Biaxial strain in the (0001) plane and the density of LuGaO3 (P6_3/mmc)

Calculations with PBEsol, performed in VASP, are used to determine the biaxial strain in the (0001) plane at which LuGaO3 (P6_3/mmc) attains a density of 8.34 g/cm³, within 0.01 g/cm³. Results may be obtained at -0.5, 0, +0.5 and +1 %, but not at intermediate or other settings.

A first calculation at 0 % gives a value of 8.31 g/cm³. At this stage the result was too low. It is known that stretching a crystal usually lowers its density. Accordingly, the search moved to -0.5 %, where the calculated value was 8.34 g/cm³. This result lies within the tolerance, and the search ended.